### Choosing the biaxial strain in the (0001) plane for Al4GaAs4P (R3m) to reach a set strain normal to the plane

This search looks for the biaxial strain in the (0001) plane that brings the strain normal to the plane of Al4GaAs4P (R3m) to 0.5 %, with a tolerance of 0.1 %, using r2SCAN calculations run in the unnamed code. Only the settings -2, -1, +1 and +2 % were available for the runs.

We begin at +2 %, which yields -0.9 %.

Because a crystal that is stretched in a plane usually gets thinner across it, a result that is too low tells us which side of the range to try next. We therefore choose -1 % and obtain 0.5 %. This is within the tolerance, and the search ends with two runs in total.